This search asks which biaxial strain in the (110) plane gives HfC (rock salt) a density of 12.064 g/cm³, with a tolerance of 0.060 g/cm³. The answer comes from a series of calculations with MACE-MPA-0 in MACE 0.3.16. Only -3, -1.5, 0, +1.5 and +3 % are available as settings for the runs, and any answer must be chosen from among them.

At 0 %, the starting point of the search, the result is 12.580 g/cm³.

Because the current value is too high, we need to push it the other way. Here a basic physical fact helps: stretching a crystal usually lowers its density. Following it, we choose +1.5 % and obtain 12.308 g/cm³.

If we draw a straight line through the two most recent results, it meets the target near +2.8 %. We therefore run at +3 %, the closest available setting, and get 12.039 g/cm³.

That is close enough to 12.064 g/cm³, so the answer is +3 %, where the value is 12.039 g/cm³. Altogether we needed three runs.